This search looked for the share of P replaced by Sb that brought the transverse speed of sound of InP (zinc blende) to 1.88 km/s, within 0.03 km/s, using PBEsol calculations in VASP. No runs were possible at settings other than 0, 25, 50, 75 and 100 %.

At 25 %, the first result was 2.33 km/s. Since the result was too high and a single run did not show the direction, 0 % was tried next. The value there was 2.59 km/s. A straight line through the last two runs reached the target at about 68 %. The nearest available setting was 75 %, which gave 2.02 km/s. A linear estimate from the last two runs put the target at about 93 %, so the next run was at 100 %, the closest setting available. It gave 1.89 km/s. That value was close enough to 1.88 km/s, and the search stopped there, having taken four runs.